# Ti3VO8 (C222): solving for the share of Ti replaced by Hf at a given lattice parameter a

We want the share of Ti replaced by Hf at which Ti3VO8 (C222) has a lattice parameter a of 5.44 Å, to within 0.01 Å. The runs use LDA in SIESTA. The available settings are 0, 33.3, 66.7 and 100 %. There are no runs at any other setting.

The first run is at 66.7 % and gives 5.42 Å. Too low, and one run alone gives no direction. At 0 % the result is 5.28 Å. Wrong direction. We go to 100 %, on the other side, and get 5.48 Å. So the target of 5.44 Å is bracketed by the neighbours 66.7 % and 100 %, yet both fall outside the tolerance. That ends the search with no setting found. 66.7 % is closest, giving 5.42 Å. On a straight line between the two, the target would sit at about 78 %.